Screening crystals of space group Pnma for a target minimum direct gap

The question here is which of 8 crystals of space group Pnma has a minimum direct gap of 7.574 eV, within 0.200 eV, where the minimum direct gap is calculated with PBE in ABINIT 10.8.3 one candidate at a time. For each candidate, the formation energy is known from earlier work, and the table below summarises it.

<table>
<tr><th>candidate</th><th>formation energy (eV/atom)</th></tr>
<tr><td>TiO2</td><td>−3.04</td></tr>
<tr><td>ReP3</td><td>−0.35</td></tr>
<tr><td>CaH2</td><td>−0.57</td></tr>
<tr><td>SnS</td><td>−0.45</td></tr>
<tr><td>SrF2</td><td>−3.89</td></tr>
<tr><td>Na2S</td><td>−1.04</td></tr>
<tr><td>CaF2</td><td>−3.92</td></tr>
<tr><td>BaH2</td><td>−0.51</td></tr>
</table>

Among crystals of space group Pnma, a higher formation energy has mostly gone together with a smaller minimum direct gap in earlier results. We use this to choose the next candidate.

A first calculation for SnS gives a minimum direct gap of 1.079 eV.

Below target. The next choice is CaF2, with a lower formation energy of −3.92 eV/atom. Its result is 7.494 eV.

This crystal meets the tolerance, and the search closes after two runs.